## HfS2 (CdI2 type): finding the biaxial strain in the (0001) plane that gives the wanted volume per atom

This search looks for the biaxial strain in the (0001) plane giving HfS2 (CdI2 type) a volume per atom of 21.496 Å³, with a tolerance of 0.030 Å³. Each run is a PBE+D3(BJ) calculation in GPAW 26.7.0. Runs can only be done at -1.5, -1, -0.5 and 0 %. Nothing in between is available.

At 0 % the calculation returns 21.559 Å³. Current result too high. Physically, stretching a crystal usually gives it more volume. That points towards -1 %, which returns 21.210 Å³. The target lies between the results at -1 % and 0 %, so the next run is at -0.5 %, between the two. It gives 21.385 Å³. Neither -0.5 % nor 0 % is close enough, although 21.496 Å³ lies between their results and no setting exists in between. The nearer of the two is 0 %, at 21.559 Å³. A linear estimate gives roughly -0.18 % for the target.

Full list of runs, earliest at the top:

| strain (%) | volume per atom (Å³) |
|---|---|
| 0 | 21.559 |
| -1 | 21.210 |
| -0.5 | 21.385 |